This memo describes a search for the biaxial strain in the (001) plane at which Zr3HfO8 (P-4m2) has a mean nearest-neighbour distance of 2.082 Å, within 0.001 Å. Each run is a calculation with PBE in ABINIT 10.8.3. Only the settings -0.8, 0, +0.8 and +1.6 % can be used for the calculations.

The first run, at 0 %, gives 2.074 Å. The value so far is too low. Since stretching a crystal usually moves its atoms apart, the next run moves to +0.8 %, which gives 2.082 Å. This meets the target: at +0.8 %, the value is 2.082 Å. In total, two runs were needed.